The goal is to find, among 9 crystals that contain potassium, a crystal whose minimum direct gap is 1.5 eV to within 0.1 eV. The minimum direct gap was computed with revPBE in SIESTA 5.4.2, candidate by candidate. The structures themselves come from an earlier relaxation with PBEsol, not with the method used here. For each candidate, the mean atomic mass is already available:

| candidate | structure | mean atomic mass (u) |
|---|---|---|
| KLuZnH6 | P3m1 | 32 |
| KLaZnH6 | P3m1 | 28 |
| K2AgBiI6 | Fm-3m | 116 |
| K2CuBiI6 | Fm-3m | 111 |
| KAl2TlF8 | Cmmm | 37 |
| K2LiBiI6 | Fm-3m | 106 |
| KAgB2H8 | P3m1 | 15 |
| K2TaNbO6 | R3m | 45 |
| KY3TeSeS3 | P-6 | 68 |

What helps here is that, in earlier results for crystals that contain potassium, a higher mean atomic mass has mostly come with a smaller minimum direct gap. So the mean atomic mass can guide which one to check.

First up: KAl2TlF8, with a minimum direct gap of 6.1 eV. That's too high, so next is a crystal with a higher mean atomic mass: K2AgBiI6, at 116 u. It gives 1.5 eV. This crystal fits 1.5 eV, which means the search is over after two runs.